At which pressure does the mean nearest-neighbour distance of YScAl2O6 (P2_1/c) reach 1.8352 Å, within 0.0007 Å? We answer this with PBEsol calculations in VASP. The setting can take the values 0, 2.5, 5 and 7.5 GPa, and runs at intermediate settings are not possible.

We start at 0 GPa and obtain 1.8446 Å. So far the result is too high. It is known that pressure usually brings the atoms closer together. This points to 2.5 GPa as the next setting, which yields 1.8397 Å.

Drawing a straight line through the last two points gives about 4.8 GPa. The nearest setting we can use, 5 GPa, yields 1.8351 Å. That meets the target of 1.8352 Å within the tolerance. The search ends after three runs.